The question is which of 13 crystals that contain silicon has an effective electron mass of 0.514 mₑ, within 0.010 mₑ. I calculated the effective electron mass with PBEsol in SIESTA, one candidate at a time.

These are the band gap values from earlier calculations, one per candidate:

| candidate | structure | band gap (eV) |
|---|---|---|
| HfSiO4 | Cmmm | 1.7 |
| HfSiSnO6 | P1 | 3.1 |
| MgSiAs2 | Pna2_1 | 1.5 |
| HfSi5N8 | I-4 | 3.3 |
| SnSiO4 | Pc | 2.4 |
| SiGeSnN4 | Cm | 1.1 |
| K2La2Si3CO12 | Pm | 2.5 |
| ZrSiC2 | R3m | 0.9 |
| Ti2SiPb3O9 | P4/mmm | 1.1 |
| HfSi2GeO8 | I-4m2 | 1.4 |
| Si3GeSn2N8 | Pm | 2.1 |
| SnSiO4 | P-3m1 | 1.2 |
| SnSiO4 | P6_3mc | 2.6 |

For crystals that contain silicon, earlier results suggest that those with a larger band gap mostly have a larger effective electron mass too. That helps narrow down which candidate to try.

The first calculation is for K2La2Si3CO12. It gives 0.709 mₑ. That's above the target. Next is HfSi2GeO8, whose band gap is smaller at 1.4 eV, and it gives 0.373 mₑ. A straight-line fit to the last two points suggests a band gap of about 1.9 eV. That makes HfSiO4 (1.7 eV) the best remaining pick, and it comes out at 0.512 mₑ. This crystal fits 0.514 mₑ, which means the search is over after three runs.